For TaSbO5 (Cmcm), we look for the pressure that brings the volume per atom to 18.1 Å³, within 0.1 Å³. The runs are done with PBE in VASP. Runs can only be done at 0, 1.5, 3, 4.5 and 6 GPa. Nothing in between is available.

The search begins at 0 GPa, with a result of 18.8 Å³. We know that pressure lowers the volume per atom. With the value so far too high, the next setting to try is 1.5 GPa. It gives 18.4 Å³. From a linear estimate through the last two points, the target lies near 2.6 GPa. The closest available setting, 3 GPa, yields 18.1 Å³. That is close enough to the target of 18.1 Å³, so the search stops here after three runs.

For reference, the runs are collected here in the order in which they were carried out.

```
pressure (GPa)  volume per atom (Å³)
0                               18.8
1.5                             18.4
3                               18.1
```